# Setting the volume per atom of W3MoSi8 (C2/m) by adjusting the pressure

The task is to find the pressure at which W3MoSi8 (C2/m) has a volume per atom of 13.16 Å³, to within 0.03 Å³. The volume per atom is calculated with PBEsol in GPAW. Runs are possible at 0, 2.5, 5 and 10 GPa and at no other setting.

A first run is made at 0 GPa, and it gives 13.39 Å³.

The value so far is too high. Since pressure lowers the volume per atom, the next setting to try is 2.5 GPa, which gives 13.25 Å³.

The linear estimate from the last two runs is about 4.1 GPa. The closest setting we can use is 5 GPa, and there the result is 13.11 Å³.

The closest result is the one for 5 GPa, at 13.11 Å³, but it is still outside the tolerance. The target of 13.16 Å³ lies between the results for the neighbouring settings 2.5 GPa and 5 GPa, and a straight line between those two results reaches it at about 4.1 GPa.